Which of 10 crystals that contain indium has an elastic constant C11 of 67 GPa, within 9 GPa? The elastic constant C11 is calculated for one candidate at a time with optB88-vdW in SIESTA. Values of the volume per atom are already available for all candidates from earlier calculations and are summarized in the following table.

| candidate | structure | volume per atom (Å³) |
|---|---|---|
| Ga3InSe2S2 | P3m1 | 25.5 |
| InBSbP | R3m | 22.8 |
| ScAlInN3 | P3m1 | 11.1 |
| GaInS2 | P-6m2 | 24.6 |
| InP | zinc blende | 26.9 |
| GaInSbP | R3m | 28.5 |
| Y2InN3 | P-3m1 | 14.2 |
| GaInAs2 | P-4m2 | 26.9 |
| GaInSb2 | P-4m2 | 33.5 |
| GaInS2 | R3m | 25.0 |

Earlier results for crystals that contain indium show a tendency for the elastic constant C11 to be lower when the volume per atom is larger. This is used to guide the selection.

The first candidate is Ga3InSe2S2, with an elastic constant C11 of 81 GPa.

The value exceeds the target, so we turn to a larger volume per atom and calculate GaInAs2 (26.9 Å³), which yields 97 GPa.

Against the expected trend, GaInAs2 moves the result away from the target, which shows that the volume per atom is not all that counts. We continue the search. With the result above the target, we continue with GaInSbP, whose volume per atom is larger at 28.5 Å³. It gives 96 GPa.

The result lies above the target. Moving to a larger volume per atom, we calculate GaInSb2 (volume per atom 33.5 Å³) and find 71 GPa.

This crystal is therefore the one that was sought, and the search ends after four runs.